This search examines 12 crystals that contain barium for a Debye temperature of 541 K, with a tolerance of 20 K. Each candidate is calculated individually with r2SCAN, using the unnamed plane-wave code.

The mean atomic mass of each candidate is already known and is listed below.

| candidate | structure | mean atomic mass (u) |
|---|---|---|
| BaNbSbO6 | P312 | 49.8 |
| Ba2GaSbO6 | P4/mmm | 56.2 |
| BaHfZn2 | P4/mmm | 111.6 |
| BaTe | rock salt | 132.5 |
| Ba2SrF6 | P-3m1 | 52.9 |
| BaCd2As2 | P-3m1 | 102.4 |
| BaZrO3 | cubic perovskite | 55.3 |
| Ba3Zr2O7 | I4/mmm | 58.9 |
| Ba3O | P6_3/mcm | 107.0 |
| BaZrAg2Te4 | Cmm2 | 119.3 |
| BaSr2CaSb2O | I4mm | 87.5 |
| Ba2LiReO6 | Fm-3m | 56.4 |

Since earlier results for crystals that contain barium show a lower Debye temperature mostly where the mean atomic mass is higher, the candidates are chosen with this in view. For BaTe, the first candidate, the Debye temperature comes out as 178 K. The value is below the target. A lower mean atomic mass is therefore sought, and BaZrO3 (55.3 u) is calculated next, giving 542 K. This result matches the target within the tolerance, so the crystal is the one being looked for. The search required two runs.